### Search over number of layers for a target energy above the bulk of P (Cmce)

The energy above the bulk of P (Cmce) was to be brought to 0.660 J/m², within 0.004 J/m², by choice of the number of layers. The runs used PBE+D3(BJ) in Quantum ESPRESSO 7.5. No runs were possible between or beyond the listed settings, which were 1, 2, 3 and 5 layers.

The run at 2 layers came first and gave 0.642 J/m². The value was too low. With only one run, the direction was unknown, so a second run followed at 5 layers, giving 0.673 J/m². The results at 2 layers and 5 layers bracketed the target. A run at 3 layers, between them, gave 0.661 J/m². This was within the tolerance, and the search ended after three runs.

Each run described above appears below, in the order in which it was made.

| layers | energy above the bulk (J/m²) |
|---|---|
| 2 | 0.642 |
| 5 | 0.673 |
| 3 | 0.661 |